# Tuning the minimum direct gap of SrTiO3 (cubic perovskite) by biaxial strain in the (001) plane

The aim is to find the biaxial strain in the (001) plane that gives SrTiO3 (cubic perovskite) a minimum direct gap of 2.60 eV, to within 0.01 eV. Runs with PBE+U in SIESTA 5.4.2 settle the question. Runs are available only at the following settings: 0, +0.8, +1.6 and +2.4 %.

The first calculation is done at +2.4 % and comes out at 2.50 eV. A first run at the edge of the range gave too low a value. There is nothing further out to try, so the search moves inward to +1.6 %, which yields 2.53 eV.

The last two runs, joined by a straight line, give an estimate of about -0.27 %. The next run therefore goes to 0 %, the nearest available setting, giving 2.60 eV. The result lies within the tolerance, and the search is finished.